At what share of Sc replaced by La does the mean nearest-neighbour distance of Sc (hcp) come to 3.22 Å, within a tolerance of 0.02 Å? This is settled by calculations at the r2SCAN level in the unnamed plane-wave code. Calculations are, however, available only at 0, 12.5, 50, 87.5 and 100 %, so the answer must be drawn from these settings alone.

The first run, at 50 %, gives 3.42 Å.

The result lies above the target, but one run cannot indicate the direction to move. A second run at 100 % gives 3.73 Å.

Taking the last two results to lie on a straight line gives an estimate of about 18 %, and the run is made at the nearest available setting, 12.5 %. It gives 3.28 Å.

On a linear estimate, the target should be met at approximately 1 %. The closest setting on offer is 0 %, and there the result is 3.23 Å.

The result lies within the tolerance, so no further runs are needed.